Goal: one of 9 crystals that contain nickel with a maximum atomic spin moment of 1.590 μB, within 0.100 μB. Candidates are calculated singly with HSE06 in the unnamed code. For the structures, I used the result of a relaxation with PBEsol done before these runs. I list below the known density of states near the Fermi level of the candidates, as obtained in earlier calculations.

```
candidate,structure,DOS within 0.2 eV of the Fermi level (states/eV per atom)
AlCo3Ni4,P2/m,0.271
MnZnNiRh,Pmmm,0.252
InNi3,P6_3/mmc,0.373
Mn2NiS4,C2/m,0.354
CaCoNiGe2,I-4m2,0.381
MnNi,CsCl type,0.124
Co3Ni4Pd,P2/m,0.245
MnAlNiRh,Pmmm,0.181
MnNiSn,P6_3/mmc,0.274
```

For crystals that contain nickel, earlier results link a higher density of states near the Fermi level to a lower value of maximum atomic spin moment in most cases. I pick candidates with this in mind.

I start with Mn2NiS4, which gives 3.331 μB.

Above the target. A crystal with a higher density of states near the Fermi level comes next, CaCoNiGe2 with 0.381 states/eV per atom, giving 1.655 μB.

The result lies within the tolerance, so this crystal is the one sought.